**Finding the share of Mg replaced by Cd that gives PrMg3 (Fm-3m) a target density**

At which share of Mg replaced by Cd does the density of PrMg3 (Fm-3m) reach 4.2 g/cm³, within 0.3 g/cm³? Calculations with PBE in VASP answer this. Calculations are available only at the following settings: 0, 33.3, 66.7 and 100 %.

We start at 66.7 % and obtain 6.4 g/cm³. The result exceeds the target. A second run at 33.3 %, needed to find the direction, yields 5.1 g/cm³.

Drawing a straight line through the last two results puts the target near 10 %. At the nearest setting, 0 %, the result is 3.5 g/cm³. The search ends without a match. Settings 0 % and 33.3 % are neighbours, and their results enclose the target of 4.2 g/cm³, yet both miss the tolerance. Closest is 0 % at 3.5 g/cm³. Linear interpolation places the target near 15 %.